Finding the pressure for a set lattice parameter a in NbSbO4 (Cmmm)

Runs with PET-OMat-S in UPET determine the pressure at which NbSbO4 (Cmmm) has a lattice parameter a of 6.890 Å, within 0.010 Å. Only the settings 0, 4, 8 and 12 GPa are available for this search.

At 0 GPa, the first calculation gives 7.085 Å. The current value is too high. It is known that pressure usually shortens the lattice parameters. This points the search to 4 GPa, and the run there gives 7.024 Å. By a linear estimate from the last two runs, the target lies at about 12.8 GPa. At the nearest setting, 12 GPa, the result is 6.892 Å. With this result inside the tolerance, the search concludes after three runs.